At which share of Al replaced by In does the band gap of AlSb (zinc blende) reach 1.12 eV, within 0.06 eV? I answer this with PBEsol calculations in VASP. Calculations can be run at 0, 25, 50 and 100 %, but not at values in between or beyond these.

I start at 100 %, which gives 0.00 eV.
Because the first run, at the end of the range, gave a value that was too low, I could only move in one direction. I chose 25 % and obtained 0.83 eV.
Still short of the target, I go further in the same direction, to 0 %, which gives 1.13 eV.
With that, the target is met and no further runs are needed.
Exactly 1.12 eV would lie at about 0.8 %, interpolated between the runs.